Using PBEsol in VASP, we vary the biaxial strain in the (10-10) plane for CaMg2Sb2 (P-3m1) until its maximum zone-centre phonon frequency without LO shift comes to 241.96 cm⁻¹, within 0.80 cm⁻¹. Runs are possible only at the following settings: -1.2, 0, +1.2 and +2.4 %.

The first run, at 0 %, gives 244.17 cm⁻¹. Too high so far, and with one point the direction is unknown. The run at -1.2 % gives 248.24 cm⁻¹. A straight line through the two latest results hits the target at about +0.7 %. The closest setting is +1.2 %, with a result of 240.37 cm⁻¹. Neither 0 % nor +1.2 % gives a result within the tolerance, although the target of 241.96 cm⁻¹ lies between them and no setting lies between the two. Of these, +1.2 % is closest, with 240.37 cm⁻¹. Drawing a straight line between the two results, the target would be reached at about +0.7 %.